## AgBr (zinc blende): mean nearest-neighbour distance against share of Br replaced by Cl

Question: at which share of Br replaced by Cl does the mean nearest-neighbour distance of AgBr (zinc blende) reach 2.707 Å, within 0.006 Å? We answer this with r2SCAN calculations in VASP. Only the settings 0, 25, 50, 75 and 100 % are available for runs.

We start at 50 %. The result is 2.621 Å. We are below the target. With one point the direction is unclear, so the next run is at 75 %. It yields 2.606 Å. Wrong direction. A run at 25 %, on the other side, gives 2.637 Å. The direction was right, but the step was too small. The next run is at 0 %, and it gives 2.703 Å. This meets the target. At 0 %, the value is 2.703 Å, after four runs in total.